Here we search for the biaxial strain in the (010) plane that brings the density of PdPtSi2 (Pmc2_1) to 9.526 g/cm³ within 0.020 g/cm³, using PBE in VASP. Our choice is restricted to 0, +1.2, +2.4 and +3.6 %, because these are the only settings at which a run can be done.

We start at +3.6 % and obtain 9.411 g/cm³. So far the result is too low. We know that stretching a crystal usually lowers its density, and this tells us which side to move to. The next setting is +2.4 %, and it gives 9.524 g/cm³. This is close enough to 9.526 g/cm³, so the search is complete after two runs.